Search for a target net spin moment per atom among crystals that contain gadolinium

Among 12 crystals that contain gadolinium, we seek one with a net spin moment per atom of 3.78 μB within 0.09 μB. The net spin moment per atom is calculated for one candidate at a time with PBE in VASP.

Previously calculated values of the density of states near the Fermi level are available for all candidates and are reported in the table that follows.

| candidate | structure | DOS within 0.2 eV of the Fermi level (states/eV per atom) |
|---|---|---|
| GdMgHgPt | F-43m | 0.617 |
| GdV2Ge2 | I4/mmm | 0.421 |
| Gd3AlB | Pm-3m | 1.107 |
| GdCo2SiGe | I4mm | 0.666 |
| GdZn | CsCl type | 0.994 |
| GdCo2Ge2 | I4/mmm | 0.737 |
| GdCo2Si2 | I4/mmm | 0.616 |
| GdCuAs2 | P4/nmm | 0.264 |
| GdZnHgPt | F-43m | 0.571 |
| Gd2MgGe2 | P4/mbm | 0.338 |
| GdZn3 | Pmmm | 0.821 |
| GdFePt | Imma | 0.848 |

For crystals that contain gadolinium, prior data suggest that the density of states near the Fermi level and the net spin moment per atom rise together: a higher density of states near the Fermi level mostly coincides with a larger net spin moment per atom. This relation is used to guide the search.

We begin with GdV2Ge2, for which the net spin moment per atom comes out as 1.41 μB.

This result is too low, so a crystal with a higher density of states near the Fermi level is chosen next: GdZn, with a density of states near the Fermi level of 0.994 states/eV per atom. It gives 3.77 μB.

Its result meets the target of 3.78 μB, so this is the crystal that was looked for.